The question was which of 11 crystals of four elements had a minimum direct gap of 0.81 eV, within 0.10 eV. The minimum direct gap was calculated for one candidate at a time with PBEsol in VASP.

Earlier calculations had given the mean nearest-neighbour distance for each candidate, listed in the table below.

\begin{tabular}{lr}
\hline
candidate & mean nearest-neighbour distance (Å) \\
\hline
AlGaB3N5 (R3m) & 1.6241 \\
CaTaVO6 (F-43m) & 1.9589 \\
SrZrAl2O6 (R32) & 1.9564 \\
AlGaIn2N4 (P2\_1) & 1.9625 \\
Zn3Hg3SeS5 (P3m1) & 2.3866 \\
KScSiO4 (P6\_3) & 1.8535 \\
HfGe2SnO8 (P2/m) & 1.9325 \\
K2CdSiS4 (I-42m) & 2.4127 \\
Cd5SnSe4S2 (P3m1) & 2.6123 \\
MgAl4CdO8 (F-43m) & 1.9438 \\
InGe3H3O6 (R3m) & 1.4184 \\
\hline
\end{tabular}

The choice of candidates followed earlier results for crystals of four elements, in which a larger mean nearest-neighbour distance mostly came with a smaller minimum direct gap.

1. First, Zn3Hg3SeS5 was taken, giving a minimum direct gap of 0.29 eV.
2. The value lay below the target, so AlGaIn2N4, with a smaller mean nearest-neighbour distance (1.9625 Å), followed. It gave 0.77 eV.

The search ended here, since this was the crystal that had been sought.